## Point defects in crystals that contain titanium: looking for a chosen change in volume per atom

The aim is to find, among 10 point defects in crystals that contain titanium, one whose change in volume per atom is −1.081 % to within 0.100 %. Each candidate is calculated in turn with rev-vdW-DF2, using VASP. Earlier calculations give the distance to the site's neighbours of each candidate, listed below.

| candidate | crystal structure | defect | mean distance to neighbours (Å) |
|---|---|---|---|
| HfTiTe2Se2 | Pm | Cl-doped, cell of 24 atoms | 2.633 |
| TiTe2 | CdI2 type | 25% Bi, −1.6% biaxial strain in the (0001) plane | 2.978 |
| HfTiSe2S2 | P3m1 | P-doped, cell of 24 atoms | 2.555 |
| TiSeS | P-3m1 | Cl-doped, cell of 24 atoms | 2.543 |
| ZrTiSeS3 | P3m1 | Hf-doped, cell of 24 atoms | 2.528 |
| TiWTe2Se2 | P-6m2 | I-doped, cell of 24 atoms | 2.750 |
| TiNb2C3 | P-3m1 | 16.7% N | 2.232 |
| TiCl3 | R-3 | 12.5% Co | 2.421 |
| HfTiSe4 | P-3m1 | 6.25% Cl | 2.634 |
| TiMo3Te5Se3 | P3m1 | Bi-doped, cell of 36 atoms | 2.898 |

Past results for point defects in crystals that contain titanium point the way: a larger distance to the site's neighbours has mostly come with a larger change in volume per atom, and the choice follows from that. The first candidate is Hf-doped ZrTiSeS3, and its change in volume per atom comes out as −0.213 %. The value lies above the target, and TiCl3 with 12.5% Co, whose distance to the site's neighbours of 2.421 Å is smaller, is tried next. The result is −1.082 %. That fits the target of −1.081 %, so this crystal is the answer.